Finding the biaxial strain in its plane that gives Hf3TiSe7S (single layer) a target band gap

At which biaxial strain in its plane does the band gap of Hf3TiSe7S (single layer) reach 0.24 eV, within 0.02 eV? We answer this with PBE calculations in CP2K. The structures used here had already been relaxed with another method, PBEsol. Our choice is restricted to 0, +1, +2 and +4 %, because these are the only settings at which a run can be done.

We begin with 0 %, which gives 0.16 eV. With the first run at one end of the range giving too low a value, the search can only continue toward the other end. The next step is +1 %, which yields 0.25 eV. That is within the tolerance, and the search ends here. By interpolation, the setting for exactly 0.24 eV is about +0.89 %.